The biaxial strain in the (0001) plane at which InNi2Ag (P-6m2) reaches a given volume per atom

The target is a volume per atom of 16.090 Å³ for InNi2Ag (P-6m2), within 0.040 Å³. The setting to vary is the biaxial strain in the (0001) plane. Each run uses PBEsol in VASP. We can run the calculation at -1.5, 0, +1.5 and +3 % only.

At 0 %, the first run gives 15.815 Å³.

The value so far is too low. We know that stretching a crystal usually gives it more volume. So the next setting is +3 %. It gives 16.402 Å³.

Draw a straight line through the last two results. It meets the target near +1.4 %. So the next run is at +1.5 %, which gives 16.104 Å³.

That is close enough. The search took three runs.